# Target volume per atom for CuBiSeO (P4/nmm): search over pressure

For CuBiSeO (P4/nmm), the pressure giving a volume per atom of 16.441 Å³ within 0.080 Å³ is located by calculations with PET-OMat-S in UPET. Calculations are available only at the following settings: 0, 2.5, 5, 7.5 and 10 GPa.

Run 1 is made at 0 GPa and gives 17.738 Å³.

It is known that pressure lowers the volume per atom. As the value was too high, the search moved to 2.5 GPa, and the result was 17.175 Å³.

A linear estimate based on the last two runs points to about 5.8 GPa, and the nearest available setting, 5 GPa, yields 16.704 Å³.

From a straight line through the two latest runs, the target lies at about 6.4 GPa. The nearest setting available is 7.5 GPa. It gives 16.292 Å³.

Neither 5 GPa nor 7.5 GPa gives a result within the tolerance of the target value, although the target of 16.441 Å³ lies between their results and no setting lies between them. The best available result is 16.292 Å³, at 7.5 GPa. By linear interpolation, the target would be reached near 6.6 GPa.

All runs are collected in the following table in the order of execution.

```
pressure (GPa)	volume per atom (Å³)
0	17.738
2.5	17.175
5	16.704
7.5	16.292
```